This section finds the biaxial strain in the (10-10) plane at which the maximum zone-centre phonon frequency without LO shift of NbP (WC type) comes to 381 cm⁻¹, within 1 cm⁻¹, using calculations with PET-OMAD-S in UPET. Calculations are available only at -2.25, -1.5, -0.75 and 0 %.

The calculation at 0 %, the first in the series, gives 363 cm⁻¹.
The search began at the end of the range of settings, where the result came out too low. This leaves settings on one side only. With −1.5 % the calculation gives 375 cm⁻¹.
On a straight line through the last two runs, the target falls at roughly −2.25 %. The next run is therefore at −2.25 %, which gives 381 cm⁻¹.
That is close enough to the target of 381 cm⁻¹, and the search stops here.

All the runs described above are collected in the following table, in the order they were carried out.

```
strain (%)	max. phonon at Γ, no LO shift (cm⁻¹)
0	363
-1.5	375
-2.25	381
```